## Screening crystals that contain iron for a target net spin moment per atom

The question is which of 10 crystals that contain iron reaches a net spin moment per atom of 1.21 μB, within 0.07 μB. Each candidate is calculated in turn, with PBEsol in VASP.

The mean nearest-neighbour distance of every candidate is known from earlier calculations:

| candidate | mean nearest-neighbour distance (Å) |
|---|---|
| LiFeSO (P4/nmm) | 2.17 |
| AlFeCo3Pd3 (P-4m2) | 2.57 |
| TiFeBi2O6 (R-3) | 2.06 |
| Fe2Co3Ni (Pmm2) | 2.46 |
| ZnFe2Co4Si (P4/nmm) | 2.39 |
| Fe2CS (Pmc2_1) | 1.97 |
| GdFePO (P4/nmm) | 2.21 |
| Y2Fe2S3O3 (P-4m2) | 2.13 |
| Ba3FeN3 (P6_3/m) | 2.19 |
| FeNiO2 (C2/m) | 2.06 |

Earlier data on crystals that contain iron: mean nearest-neighbour distance and net spin moment per atom mostly rise together. So a larger mean nearest-neighbour distance points to a larger net spin moment per atom. This guides the selection. The search starts with FeNiO2. Result: 0.00 μB. Too low. So the next candidate has a larger mean nearest-neighbour distance. This is ZnFe2Co4Si, at 2.39 Å. Result: 1.25 μB. The run for ZnFe2Co4Si gives 1.25 μB. The target is met. Total: two runs.